We have 11 point defects in crystals that contain lanthanum and want one whose maximum gap near the Fermi level is 6.333 eV, give or take 0.200 eV. The maximum gap near the Fermi level is calculated with HSE06 in the unnamed code, one candidate at a time.

For each candidate, the distance to the site's neighbours is known from calculations done before. The values are:

| candidate | crystal structure | defect | mean distance to neighbours (Å) |
|---|---|---|---|
| LaAsO4 | I4_1/a | P-doped, cell of 60 atoms | 1.552 |
| Ba2LaRuO6 | P-1 | S-doped, cell of 40 atoms | 2.303 |
| La3NbO7 | Pnma | Y-doped, cell of 44 atoms | 2.326 |
| La2MgGeO6 | R-3 | Si-doped, cell of 40 atoms | 1.805 |
| LaNbO4 | I4_1/a | 12.5% Hf | 1.974 |
| LaGaSe2O | Pca2_1 | Zn-doped, cell of 40 atoms | 2.453 |
| LaTaO4 | Cmc2_1 | Nb-doped, cell of 24 atoms | 1.983 |
| La2Zn2SbAsO2 | P4mm | Cd-doped, cell of 32 atoms | 2.866 |
| BaLaAlS4 | P2_1/m | Sn-doped, cell of 28 atoms | 2.481 |
| LaGaS2O | Pbcm | As-doped, cell of 40 atoms | 2.338 |
| LaBi2IO4 | P4/mmm | Mg-doped, cell of 32 atoms | 2.073 |

Among point defects in crystals that contain lanthanum, a larger distance to the site's neighbours has mostly gone with a smaller maximum gap near the Fermi level in earlier results, so that is our guide here.

The search opens with LaNbO4 with 12.5% Hf. Its maximum gap near the Fermi level is 5.328 eV.

That is too low, so we moved to a crystal with a smaller distance to the site's neighbours: Si-doped La2MgGeO6, at 1.805 Å. It gives 5.979 eV.

Too low. Going to a smaller distance to the site's neighbours, we tried P-doped LaAsO4 (1.552 Å) and got 6.286 eV.

So this is the crystal we were looking for, and the search ends after three runs.